Using r2SCAN in VASP 6.6.1, I searched for the share of Si replaced by Na at which the calculated distance to the site's neighbours of SiO2 (rutile) equals 2.044 Å to within 0.005 Å. Calculations can be carried out only at the following settings: 0, 6.25, 12.5 and 25 %.

I started the search at 6.25 %, which gave 2.033 Å. With the result below the target and no direction yet known, I tried 25 % next, which gave 2.136 Å.

With the target enclosed by the runs at 6.25 % and 25 %, the next calculation used 12.5 % and yielded 2.045 Å. With this value inside the tolerance, I stopped the search after three runs in total. From the runs performed, I estimate that exactly 2.044 Å corresponds to about 11.98 %.